The goal is the thickness of a film with (11-20) faces at which SnPbSe2 (R-3m) has a surface energy of 0.244 J/m², to within 0.004 J/m². Runs use r2SCAN in VASP 6.6.1. Runs are only possible at the settings 4.3, 8.7, 13 and 17.3 Å.

At 17.3 Å, the calculation gives 0.259 J/m². 8.7 Å is tried next and gives 0.222 J/m². It was the only direction left, because the first run used an extreme setting and its value was too high. With the target between 8.7 Å and 17.3 Å, 13 Å is the next setting. The result is 0.245 J/m². With this result inside the tolerance, the search is complete.

The runs discussed on this page are summarised in the table below, in the order they were made.

```
thickness (Å),surface energy (J/m²)
17.3,0.259
8.7,0.222
13,0.245
```